To find the share of Hf replaced by Si that gives Hf3GeO8 (C2/m) a lattice parameter c of 4.31 Å (within 0.02 Å), I ran GPAW 26.7.0 with PBE at several settings. Keep in mind that the settings are limited to 0, 33.3, 66.7 and 100 %.

I began with a run at 66.7 %. It came out at 4.48 Å. That is too high. One run doesn't tell which way to go, so I ran a second one at 0 %. It gave 4.80 Å.

That went the wrong way. So I tried 100 %, on the other side. It gave 4.31 Å. This lies within the tolerance of the target. The search took three runs.